Among 8 sheets that contain lead, we look for an energy above the bulk of 0.53 J/m². Anything within 0.02 J/m² will do. The energy above the bulk comes from r2SCAN+rVV10 calculations in the unnamed code, done for one candidate after another. Before we start, here is the layer spacing of each candidate, taken from earlier calculations.

```
candidate      form  layer spacing (Å)
SiPbTeC    2 layers               8.44
PbSeO3     3 layers               4.19
ZnPbO2     3 layers               4.38
PbSnS2     2 layers               5.85
PbBi2Te4   2 layers              14.29
PbBr2      3 layers               6.28
PbI2       2 layers               7.08
SnPbTeSe2  2 layers              10.15
```

For sheets that contain lead, past results show a trend. When the layer spacing is larger, the energy above the bulk is mostly lower. We let this guide the search.

We begin with PbI2. Its calculated energy above the bulk is 0.18 J/m².

With the result below the target, the search moved to ZnPbO2, whose layer spacing is smaller at 4.38 Å, and obtained 0.46 J/m².

Since the value is too low, a crystal with a smaller layer spacing is chosen next. This is PbSeO3, with 4.19 Å, and it gives 0.96 J/m².

So far, nothing fits. Our rule, applied to the results, narrows the layer spacing to the range from 4.19 Å to 4.38 Å. We have no untried crystal in that range. The best we found was ZnPbO2, at 0.46 J/m².